### Which pressure brings AlB5P6 (Amm2) to the desired density

For AlB5P6 (Amm2), the aim was to find the pressure at which the density reaches 2.513 g/cm³, to within 0.020 g/cm³. The calculations were made with GFN1-xTB in tblite. The calculations can only be carried out at 0, 1.5, 3 and 6 GPa, so the answer is limited to these settings.

At 0 GPa, the first calculation gave 2.097 g/cm³. With the result too low, I relied on the fact that pressure raises the density. That points towards 1.5 GPa, which gave 2.248 g/cm³.

The last two runs, joined by a straight line, suggest about 4.1 GPa. At 3 GPa, the nearest setting available, the result was 2.355 g/cm³. A linear estimate based on the last two runs gives about 5.2 GPa, so I took the nearest available setting, 6 GPa. It gave 2.505 g/cm³. With this result the target is met within the tolerance, after four runs.